## Search over biaxial strain in the (100) plane for a target volume per atom of WP2 (Cmc2_1)

Using the unnamed code with HSEsol+SOC, I looked for the biaxial strain in the (100) plane at which the volume per atom of WP2 (Cmc2_1) came to 14.49 Å³, allowing a deviation of 0.04 Å³. Runs were possible at -2, -1, 0, +1 and +2 % and at no other settings.

Starting at 0 %, I got 14.28 Å³. With the result too low, I used the fact that stretching a crystal usually gives it more volume to pick the side of the next step. +2 % gave 14.68 Å³.

A linear estimate from the previous two points gave about +1.1 %. I ran the nearest available setting, +1 %, which gave 14.48 Å³. That was within the tolerance of the target, so the search stopped there.

Here are all the runs described above, in the order I ran them:

```
strain (%),volume per atom (Å³)
0,14.28
2,14.68
1,14.48
```